An effective electron mass of 0.27 mₑ, within 0.01 mₑ, is the target. The 11 candidates are crystals that contain germanium, and each is calculated individually with PBE in CP2K. Each crystal structure had first been relaxed using PBEsol. Earlier calculations give the minimum direct gap of every candidate. These values are collected in the table below.

```
candidate,structure,minimum direct gap (eV)
SiGe2SnO8,Immm,1.82
SiGe3O8,Immm,2.26
Ge3SnO8,Immm,1.19
SiGeO4,Pmn2_1,2.76
ScTaGe2O6,P4/mmm,1.49
HfGe3O8,Immm,1.64
HfIn2GeO7,Cm,2.54
SiGeO4,Pc,4.33
Ge2SiN4,Pm,3.05
CdGeP2,I-42d,0.90
Al2Ga2GeO8,C2/m,3.05
```

Among crystals that contain germanium, a larger minimum direct gap mostly goes with a larger effective electron mass, as earlier results show. The search uses this to choose the next candidate.

The search starts with Ge3SnO8, which gives 0.20 mₑ. Since the result is too low, HfGe3O8 is chosen next for its larger minimum direct gap of 1.64 eV. It yields 0.27 mₑ. This crystal is therefore the one that was sought.